This section follows a search for the pressure at which the mean nearest-neighbour distance of HfSi3C4 (P3m1) equals 1.9183 Å within 0.0020 Å, using PBE in GPAW. It is worth keeping in mind that the runs are limited to a fixed set of settings, namely 0, 1.5, 3 and 6 GPa.

At 0 GPa, the starting point, the result is 1.9325 Å. Our current result is too high. We know from physics that pressure usually brings the atoms closer together. This points to 1.5 GPa as the next setting, and the calculation gives 1.9278 Å.

The change was in the right direction, yet too small. Going further, to 6 GPa, gives 1.9146 Å. Since the results at 1.5 GPa and 6 GPa bracket the target, we choose 3 GPa, which lies between them, and obtain 1.9233 Å. The settings 3 GPa and 6 GPa are neighbours in the available range, and the target of 1.9183 Å lies between their results, yet neither result falls within the tolerance. The closer of the two is 6 GPa, with 1.9146 Å. A straight line between the two results reaches the target at about 4.7 GPa.